# VGa (Cmcm): mean nearest-neighbour distance controlled by biaxial strain in the (001) plane

This entry determines the biaxial strain in the (001) plane at which the mean nearest-neighbour distance of VGa (Cmcm) reaches 2.5029 Å, within 0.0020 Å, using LDA calculations in GPAW. Runs exist for -1.5, -0.75, 0, +0.75 and +1.5 % only.

At 0 %, the starting point, the result is 2.4790 Å. The value so far is too low. Since stretching a crystal usually moves its atoms apart, the next setting is +1.5 %, on the side this points to. It gives 2.5033 Å. With that, the result lies within the tolerance, and the search stops after two runs.